Locating the biaxial strain in the (110) plane at which K2Si2O5 (I4_1/a) attains a required volume per atom

We sought the biaxial strain in the (110) plane at which the volume per atom of K2Si2O5 (I4_1/a) reaches 16.56 Å³, within 0.02 Å³, using PET-OMAD-S calculations in UPET 0.3.1. Runs are available at -2, -1, 0, +1 and +2 % and at no other settings.

The first run, at 0 %, gives 16.42 Å³. The value obtained so far is too low. Since stretching a crystal usually gives it more volume, the next run was made at +1 %, which gives 16.56 Å³. This meets the target within the tolerance, and the search is therefore complete.